The 9 crystals of space group I4/mmm that contain chlorine considered here are calculated one at a time with PBE in the unnamed code, until one gives a volume per atom of 30.27 Å³ within 0.60 Å³.

The mean atomic mass of each candidate is already known and is listed below.

<table>
<tr><th>candidate</th><th>mean atomic mass (u)</th></tr>
<tr><td>Hf4Cl3</td><td>117.2</td></tr>
<tr><td>Rb3Cl</td><td>73.0</td></tr>
<tr><td>Bi2Cl</td><td>151.1</td></tr>
<tr><td>AlClF2</td><td>25.1</td></tr>
<tr><td>Ti2CCl2</td><td>35.7</td></tr>
<tr><td>Ga2Cl</td><td>58.3</td></tr>
<tr><td>PdCl4</td><td>49.6</td></tr>
<tr><td>Al2SiCl2</td><td>30.6</td></tr>
<tr><td>Fe3Cl</td><td>50.7</td></tr>
</table>

Within crystals of space group I4/mmm that contain chlorine, earlier work shows that a larger volume per atom is mostly found together with a higher mean atomic mass, and candidates are chosen accordingly.

The first calculation, for Hf4Cl3, yields 23.89 Å³. With the result below the target, Bi2Cl follows, having a mean atomic mass of 151.1 u, which is higher. Its result is 30.50 Å³. With the target of 30.27 Å³ met within the tolerance, the search ends here, after two runs, with this crystal.